I looked for the pressure at which Cd4Te2SeS (Pm) has a lattice parameter c of 7.5703 Å, allowing 0.0050 Å either way, using PBEsol in CP2K. Runs are possible only at the following settings: 0, 0.5, 1 and 2 GPa.

The first run, at 1 GPa, gave 7.6201 Å. It is known that pressure usually shortens the lattice parameters. As the value was too high, the next run used 2 GPa, and the result was 7.5714 Å. With this result the target is met within the tolerance, after two runs.